Goal: find the share of Ga replaced by Al at which the mean nearest-neighbour distance of Ga5Sb4As (Cm) equals 2.5920 Å to within 0.0005 Å. Method: PBEsol calculations in SIESTA. Only the following settings can be used in a run: 0, 20, 60, 80 and 100 %.

The first run, at 60 %, gives 2.5941 Å. Too high. A single run does not say which way to change the setting, so the next run is at 0 %. It gives 2.5898 Å. A linear estimate from the last two runs puts the target near 31 %. We use the closest available setting, 20 %. It gives 2.5921 Å. This result is within the tolerance, and the search ends after three runs.